## Search over strain along [111] under uniaxial stress for a target Fermi velocity of FeO (rock salt)

At which strain along [111] under uniaxial stress does FeO (rock salt) reach a Fermi velocity of 2.776 ×10⁵ m/s, within 0.010 ×10⁵ m/s? This is determined by calculations with LDA in FLEUR MaX-R8.1. Structure relaxation was carried out with PBEsol prior to the calculations reported here. No runs are provided outside the set 0, +1.5, +3 and +4.5 %.

At +4.5 %, the first calculation yields 2.683 ×10⁵ m/s. Result of the first run, at an extreme setting: too low. Settings on one side are therefore excluded, and +1.5 % is run next. It gives 2.806 ×10⁵ m/s. The results at +1.5 % and +4.5 % enclose the target. A run at +3 %, between the two, gives 2.739 ×10⁵ m/s. The search ends without a match. The target 2.776 ×10⁵ m/s lies between the results for the adjacent settings +1.5 % and +3 %, and both are outside the tolerance. +1.5 % comes closest (2.806 ×10⁵ m/s). A straight line between the two results gives about +2.2 %.